We determine the biaxial strain in the (001) plane for which the volume per atom of LiH (rock salt) equals 8.3 Å³ within 0.1 Å³, and we do so by running rev-vdW-DF2 calculations in VASP. We can only run the calculations at -2, -1, 0, +1 and +2 %.

We begin with a run at 0 %, which gives 8.0 Å³. So far the result is too low. We know that stretching a crystal usually gives it more volume. This points to +2 %, which yields 8.3 Å³. The search stops here, with two runs in total, because this value matches 8.3 Å³ closely enough.